Target: a band gap of 1.63 eV, within 0.10 eV. Candidates: 12 crystals that contain indium. Each is calculated in turn with HSE06@PBE, using GPAW 26.7.0. Relaxation of the structures was done first, with PBE.

Already known for every candidate is its mean atomic mass:

```
candidate     structure  mean atomic mass (u)
GaIn2BiS6            R3                    70
Zn2GaInO5      P6_3/mmc                    44
InB3N4            P-6m2                    25
Zn2AlGaIn2O8       C2/m                    42
In2PCl           Pmn2_1                    74
InBO3              R-3c                    35
In2O3              Pnma                    56
Ba2In2O5           Ima2                    65
Zn2In2O5       P6_3/mmc                    49
Al2GaInSb4           Pm                    91
In3SbS4           I-43m                    74
LiInS2            I-42d                    46
```

In earlier results for crystals that contain indium, mean atomic masses and band gaps mostly move in opposite directions. A higher mean atomic mass thus suggests a smaller band gap. InBO3 is calculated first and gives 4.30 eV. Too high, so next a crystal with a higher mean atomic mass: In3SbS4, at 74 u. It gives 1.31 eV. Drawing a straight line through the last two results gives a mean atomic mass of about 70 u. The closest remaining crystal is GaIn2BiS6, at 70 u, with 1.62 eV. The search is over: this is the crystal sought. Total: three runs.